Finding the share of Se replaced by Te that gives InAgSe2 (R-3m) a chosen lattice parameter a

Here the lattice parameter a of InAgSe2 (R-3m) should come out at 6.7779 Å, within 0.0200 Å. The unknown is the share of Se replaced by Te. We search for it with LDA runs in CP2K 2026.2. Only a fixed set of settings is allowed: 0, 16.7, 50, 83.3 and 100 %.

At 83.3 %, the starting point, the value is 7.1669 Å. That is too high. A second point is needed to see the trend. At 50 % the value is 7.0373 Å. That step went the right way but not far enough. We go further, to 16.7 %. This gives 6.8748 Å. The value moved towards the target but did not reach it. So we carry on to 0 %. It gives 6.7912 Å. The result falls within the tolerance. No further runs are needed.